### Which of the crystals of space group C2/m reaches the wanted maximum zone-centre phonon frequency without LO shift

This section follows a search through 11 crystals of space group C2/m for a maximum zone-centre phonon frequency without LO shift of 952.4 cm⁻¹, with a tolerance of 30.0 cm⁻¹, where each candidate was calculated in turn with MACE-MPA-0+D3(BJ) in MACE.

The table below lists the volume per atom of each candidate, as known from earlier calculations.

```
candidate,volume per atom (Å³)
LiBiCl4,25.511
CuPH2O2,11.655
Ca2TiPtO6,11.286
LiBiBr4,29.858
SiSn3S8,21.217
HfSn2Se6,25.340
Ca2TaBiO6,14.082
LaAlAu2O4,14.553
ZnCd3Cl8,23.953
ZrHf2TiS8,21.061
MgSiO3,9.216
```

Since earlier results for crystals of space group C2/m mostly pair a larger volume per atom with a lower maximum zone-centre phonon frequency without LO shift, candidates were chosen with this in mind.

1. The search begins with LaAlAu2O4, which gives a maximum zone-centre phonon frequency without LO shift of 640.2 cm⁻¹.
2. Being too low, the result leads to Ca2TiPtO6, a candidate with a smaller volume per atom of 11.286 Å³. Its calculation gives 731.5 cm⁻¹.
3. The value is too low, which points to a crystal with a smaller volume per atom, and MgSiO3, whose volume per atom is 9.216 Å³, yields 973.3 cm⁻¹.

This is the crystal the search was looking for, so no further candidates were examined.